The search is among 16 films that contain phosphorus. The target is an ionisation energy of 5.452 eV, within 0.030 eV. Calculations are made singly, with LDA in VASP 6.6.1.

For each candidate, mean nearest-neighbour distance has already been calculated. The results are given in the table.

```
candidate,crystal structure,film,mean nearest-neighbour distance (Å)
Ga3SbP2(11-20),P3m1,6.0 Å,2.3739
B2PN(11-20),R3m,5.8 Å,1.5633
GaIn2AsP2(010),Imm2,6.1 Å,2.4321
Ga3SbAsP(11-20),P3m1,6.0 Å,2.4105
AlP(110),zinc blende,5.8 Å,2.3300
AlInAsP(11-20),R3m,8.1 Å,2.3996
Al3As2P(100),I-4m2,5.9 Å,2.3864
B3SbAsP(11-20),P3m1,6.8 Å,1.9969
Al3AsP2(100),Imm2,5.8 Å,2.3476
GaPO4(110),C222_1,4.8 Å,1.5880
In3AsP2(11-20),P3m1,4.2 Å,2.4863
AlIn2As2P(010),Cm,8.2 Å,2.4309
Al5SbAs3P(11-20),R3m,6.0 Å,2.4248
GaBP2(11-20),R3m,3.5 Å,1.9643
Al2Ga2InP5(100),Imm2,3.9 Å,2.2957
GaAlP2(11-20),P3m1,7.6 Å,2.3051
```

For films that contain phosphorus, earlier results indicate that a larger mean nearest-neighbour distance mostly goes with a lower ionisation energy. The candidates are chosen with this in mind.

The first choice is B2PN(11-20), with a result of 5.510 eV.

This is too high. So a crystal with a larger mean nearest-neighbour distance is taken next: GaPO4(110), with 1.5880 Å. It gives 8.618 eV.

The result for GaPO4(110) does not follow the rule of thumb. It is further from the target. More than the mean nearest-neighbour distance must matter. The search continues. Since the result was too high, we chose In3AsP2(11-20), with a larger mean nearest-neighbour distance (2.4863 Å). Its result was 5.434 eV.

With this crystal, the search is complete after three runs.